### Screening films with (111) faces for a target surface energy

This search goes through 12 films with (111) faces, calculating the surface energy of each in turn with r2SCAN in GPAW 26.7.0, until one reaches 1.24 J/m² within 0.04 J/m². Earlier calculations give the mean nearest-neighbour distance of each candidate:

| candidate | crystal structure | film | mean nearest-neighbour distance (Å) |
|---|---|---|---|
| Cs2TeCl6(111) | Fm-3m | 12.0 Å | 2.797 |
| Mg2Si(111) | antifluorite | 7.3 Å | 2.706 |
| CaCl2(111) | fluorite | 7.6 Å | 2.899 |
| YIn3(111) | Cu3Au type | 5.3 Å | 3.033 |
| K2S(111) | antifluorite | 17.2 Å | 3.198 |
| Al(111) | fcc | 11.5 Å | 2.825 |
| Ba2Si(111) | antifluorite | 18.5 Å | 3.473 |
| Ga2Au(111) | antifluorite | 10.5 Å | 2.640 |
| InAg3(111) | Cu3Au type | 7.2 Å | 2.939 |
| K2Te(111) | antifluorite | 9.5 Å | 3.521 |
| CoSi2(111) | fluorite | 12.3 Å | 2.289 |
| Cu3Au(111) | Cu3Au type | 4.3 Å | 2.579 |

For films with (111) faces, a larger mean nearest-neighbour distance has mostly gone with a lower surface energy in earlier results. The choice is guided by that. For CoSi2(111), the first candidate, the surface energy is 1.66 J/m². Above target, so the search moves to a larger mean nearest-neighbour distance: Cu3Au(111) at 2.579 Å gives 1.26 J/m². The search ends here, after two runs: this crystal meets the target, 1.24 J/m².